Which of the 12 crystals that contain tantalum has a Debye temperature within 7.00 K of 574.60 K? I calculated the candidates in turn with PET-MAD-S 1.6, using UPET.

The mean atomic mass is already known for all candidates:

```json
[
  {"candidate": "TiTa2N3 (I4/mmm)", "mean atomic mass (u)": 75},
  {"candidate": "TaMoC2 (P-6)", "mean atomic mass (u)": 75},
  {"candidate": "TaSbO5 (Cmcm)", "mean atomic mass (u)": 55},
  {"candidate": "ScTaH2 (Pmmm)", "mean atomic mass (u)": 57},
  {"candidate": "Ta2WMoCN (P2/m)", "mean atomic mass (u)": 111},
  {"candidate": "Hf3TaC4 (Pm-3m)", "mean atomic mass (u)": 96},
  {"candidate": "TaAl3 (I4/mmm)", "mean atomic mass (u)": 65},
  {"candidate": "TaNb3As2N2 (Cm)", "mean atomic mass (u)": 80},
  {"candidate": "TaAs (I4_1md)", "mean atomic mass (u)": 128},
  {"candidate": "TaWC (P3m1)", "mean atomic mass (u)": 126},
  {"candidate": "Ta3Al3C5 (P6_3/mmc)", "mean atomic mass (u)": 62},
  {"candidate": "TaIrGe (half-Heusler)", "mean atomic mass (u)": 149}
]
```

The choice of the next candidate is guided by earlier results for crystals that contain tantalum, in which a higher mean atomic mass mostly coincided with a lower Debye temperature. The first candidate is TaWC, with a calculated Debye temperature of 401.86 K. The value is too low. Moving to a lower mean atomic mass, the next candidate was Ta3Al3C5, with 62 u, and it gave 575.92 K. That matches the target of 574.60 K, so this crystal is the one looked for.